**Dependence of the band gap of HfSe2 (CdI2 type) on biaxial strain in the (0001) plane**

We searched for the biaxial strain in the (0001) plane at which the band gap of HfSe2 (CdI2 type) equals 1.154 eV to within 0.007 eV. All runs used HSE06@PBE as implemented in GPAW. Structural relaxation was carried out earlier with a separate method, PBE+D3(BJ). The accessible settings are restricted to 0, +1, +2 and +3 %.

The first run, at 0 %, gave 1.006 eV. At the end of the range, the first run fell short of the target. This leaves only settings on one side as candidates. We therefore turn to +1 %. It gives 1.058 eV. A linear estimate from the last two runs places the target near +2.8 %. We used the nearest available setting, +3 %, and obtained 1.154 eV. This lies within the tolerance of the target value. No further runs are needed.